## Finding a target effective electron mass within crystals of space group P3m1

Using PBEsol in Quantum ESPRESSO, we calculate the effective electron mass of 10 crystals of space group P3m1 one by one until a value of 0.185 mₑ, within 0.020 mₑ, is found. For each candidate, the minimum direct gap from earlier calculations is given in the table below.

<table>
<tr><th>candidate</th><th>minimum direct gap (eV)</th></tr>
<tr><td>GaInBN3</td><td>0.8</td></tr>
<tr><td>Al3InAs2P2</td><td>0.9</td></tr>
<tr><td>CaZnCdSe3</td><td>0.9</td></tr>
<tr><td>Li3Ag3BrCl5</td><td>1.4</td></tr>
<tr><td>KAgB2H8</td><td>3.2</td></tr>
<tr><td>Ga2BP3</td><td>0.9</td></tr>
<tr><td>Sc2AlInN4</td><td>1.7</td></tr>
<tr><td>CuAgB2H8</td><td>2.5</td></tr>
<tr><td>Mg2HgTe3</td><td>0.5</td></tr>
<tr><td>YAlGa2N4</td><td>2.0</td></tr>
</table>

Among crystals of space group P3m1, a larger minimum direct gap has mostly gone together with a larger effective electron mass in earlier results, and the choice of candidates is guided by this.

We start with Li3Ag3BrCl5, which gives 0.346 mₑ. The value exceeds the target, so we turn to a smaller minimum direct gap and calculate Al3InAs2P2 (0.9 eV), which yields 0.332 mₑ. With the result above the target, we continue with Mg2HgTe3, whose minimum direct gap is smaller at 0.5 eV. It gives 0.062 mₑ. A linear estimate from the last two results places the target near a minimum direct gap of 0.7 eV. The closest remaining candidate is GaInBN3 (0.8 eV), which yields 0.182 mₑ. No further crystals need to be examined, since this one meets the target within the tolerance.